The question for this part of the work was at what share of Nb replaced by Ta the entropy at 298 K of Nb (bcc) comes to 42.2 J/(K·mol of atoms), within 0.3 J/(K·mol of atoms). We answered it with PET-OMAD-S calculations in UPET 0.3.1. The calculations could only be carried out at 0, 25, 50, 75 and 100 %, so the answer has to be read from these settings.

Our starting point was 25 %, where the calculation gave 39.0 J/(K·mol of atoms). Since the value was below the target and one run alone gave no indication of direction, we tried 75 % next and obtained 42.0 J/(K·mol of atoms). That is close enough to the target of 42.2 J/(K·mol of atoms), and no further runs were needed.